**Search among crystals of space group P3m1 that contain sulfur for a target transverse speed of sound**

The question was which of 12 crystals of space group P3m1 that contain sulfur has a transverse speed of sound of 2.51 km/s, within 0.05 km/s. We calculated the transverse speed of sound for one candidate at a time with MACE-MPA-0+D3(BJ) in MACE 0.3.16.

Values of volume per atom for all candidates were available from earlier calculations:

| candidate | volume per atom (Å³) |
|---|---|
| LaYS3 | 24.49 |
| Be3Cd3Se5S | 21.84 |
| Zn5CdSe2S4 | 21.46 |
| Zn3Be2HgS6 | 18.57 |
| NaLiS2 | 18.46 |
| Mg2Zn3HgS6 | 21.48 |
| Hg3SeS2 | 27.25 |
| MgZnCdS3 | 22.32 |
| Mg3Zn2CdS6 | 21.86 |
| MgHgS2 | 24.18 |
| Mg2Cd4SeS5 | 24.85 |
| ZnHg2Te2S | 29.95 |

Earlier results for crystals of space group P3m1 that contain sulfur showed that those with a larger volume per atom mostly have a lower transverse speed of sound. This guided the choice of candidates.

The first candidate was Be3Cd3Se5S, and its transverse speed of sound came out as 1.45 km/s. The value was below the target. We moved to a smaller volume per atom and took NaLiS2 (18.46 Å³), which gave 2.48 km/s. It was within the tolerance, so this crystal was the one sought and the search stopped.